The question here is what pressure brings the lattice parameter a of Zr2HfSiC4 (P3m1) to 3.4235 Å, within 0.0040 Å. Runs with r2SCAN in VASP are used to find it. Within this data set, results can only be looked up at 0, 2.5, 5 and 10 GPa.

A first run is made at 0 GPa. It gives 3.4601 Å. At this point the value is too high. The search continues on the side given by the fact that pressure usually shortens the lattice parameters, which leads to 2.5 GPa and a result of 3.4405 Å. The last two runs define a straight line that meets the target at about 4.7 GPa. The nearest setting available is 5 GPa, where the calculation gives 3.4219 Å. Since this falls within the tolerance, the search is complete.

For reference, every run mentioned so far is collected in the following table in the order it was carried out.

| pressure (GPa) | a (Å) |
|---|---|
| 0 | 3.4601 |
| 2.5 | 3.4405 |
| 5 | 3.4219 |